**The transverse strain of Zr3Hf4C3N4 (I4mm) as a function of strain along [100] under uniaxial stress: search for the target value**

For Zr3Hf4C3N4 (I4mm), the strain along [100] under uniaxial stress giving a transverse strain of −0.27 % within 0.05 % is located with PET-MAD-S 1.6 calculations in UPET. The settings available for runs are limited to -2, -1, +1 and +2 %.

Starting at −2 %, the result is 0.49 %. It is known that a crystal that is stretched in one direction usually shrinks across it. With the current value too high, −1 % was therefore chosen next, and 0.25 % was obtained.

Linear estimation from the last two runs gives about +1.2 %. The run is made at +1 %, the closest available, with the result −0.24 %. The target of −0.27 % is thus met within the tolerance, and the search is concluded after three runs.